### Finding the thickness of a film with (010) faces that gives TaNbO5 (Cm) a chosen band gap

The task here is to find the thickness of a film with (010) faces that brings the band gap of TaNbO5 (Cm) to 2.75 eV, with a tolerance of 0.03 eV. The answer comes from calculations with PBE using VASP. Calculations are available only at the following settings: 3.9, 5.8, 7.7 and 9.6 Å.

At 5.8 Å, the first calculation gives 2.49 eV.
Too low, then. One result alone does not show the direction, so the next run is at 9.6 Å. The result is 2.12 eV.
Moving in that direction made things worse, so we try 3.9 Å on the opposite side and obtain 2.74 eV.
The search therefore ends after three runs, since the result is within the tolerance.